Among 13 crystals of space group Pmm2 that contain germanium, the crystal with a lattice parameter a of 4.0261 Å, within 0.0300 Å, was searched for by calculating candidates individually with GFN1-xTB in tblite 0.8.0. The mean atomic mass, which is already known for every candidate, is listed below.

| candidate | mean atomic mass (u) |
|---|---|
| SiGeSn2 | 84.53 |
| Si3Ge4Sn | 61.69 |
| SiGe2Sn | 73.01 |
| Si5GeC2 | 29.63 |
| Si5Ge2PbC4 | 45.08 |
| SiGeSn | 73.14 |
| Si4GeC3 | 27.63 |
| Ge7Pb | 89.45 |
| TaSi5Ge6 | 63.10 |
| Si2GeSn | 61.88 |
| SiGe | 50.36 |
| Ge5Sn3 | 89.91 |
| Si3Ge3PbC | 65.17 |

The selection relied on a trend seen in earlier results for crystals of space group Pmm2 that contain germanium, in which a higher mean atomic mass usually accompanies a larger lattice parameter a. For the first candidate, Si5GeC2, the calculation gave 3.5726 Å. To raise the value, a candidate with a higher mean atomic mass was selected. SiGe, with 50.36 u, gave 4.0424 Å. This crystal thus satisfies the target of 4.0261 Å and concludes the search.